Finding the share of As replaced by Sb that gives GaIn3As4 (Pmm2) a chosen lattice parameter b

The question here is at which share of As replaced by Sb the lattice parameter b of GaIn3As4 (Pmm2) reaches 9.09 Å, within 0.03 Å. I answered it with PBEsol calculations in VASP 6.6.1. The calculations can only be done at 0, 12.5, 50, 75 and 100 %.

A first run is made at 12.5 %. It gives 8.53 Å. This value is too low. One run does not show which way to go. So a second run is made at 50 %. It gives 8.75 Å. The last step was in the right direction. More of the same change is needed. The run at 75 % gives 8.92 Å. A straight line through the last two runs reaches the target at about 100 %. The nearest available setting is 100 %. It gives 9.09 Å. The target of 9.09 Å is met within the tolerance. The search took four runs.